# Screening of crystals of space group Fmm2 for a set mean nearest-neighbour distance

PBEsol calculations in VASP are run one candidate at a time to find which of 8 crystals of space group Fmm2 has a mean nearest-neighbour distance of 2.83 Å, within 0.04 Å. Each candidate's mean atomic mass is known beforehand and shown in the table below.

| candidate | mean atomic mass (u) |
|---|---|
| Al2Ga2AsN3 | 38.79 |
| Zr5HfAgAu2 | 126.27 |
| TiAg4Se2S2 | 77.93 |
| Hf2SiGeO8 | 48.81 |
| Ru | 101.07 |
| MgCu2SiSe2S2 | 50.19 |
| Cs2TeI3Cl3 | 97.83 |
| In4Te2SeS | 103.19 |

For crystals of space group Fmm2, earlier results indicate that the mean nearest-neighbour distance is mostly larger where the mean atomic mass is higher, which informs the choice of candidate.

The first candidate is Hf2SiGeO8, with a mean nearest-neighbour distance of 1.75 Å. Too low. Next comes In4Te2SeS, whose mean atomic mass is higher at 103.19 u, and it gives 2.83 Å. That value lies within the tolerance, and the search among crystals ends here after two runs.